## Setting the lattice parameter a of CoNi2RuSi8 (P2/m) by varying the pressure

The task is to find the pressure at which CoNi2RuSi8 (P2/m) has a lattice parameter a of 6.6832 Å, to within 0.0050 Å. Each run uses PBE in VASP 6.6.1. Runs can only be done at 0, 2.5, 5 and 7.5 GPa. Nothing in between is available.

Starting at 2.5 GPa, the calculation returns 6.7171 Å. So far the result is too high. It is known that pressure usually shortens the lattice parameters. This points to 5 GPa as the next setting, and it gives 6.6852 Å. This meets the tolerance, which ends the search after two runs.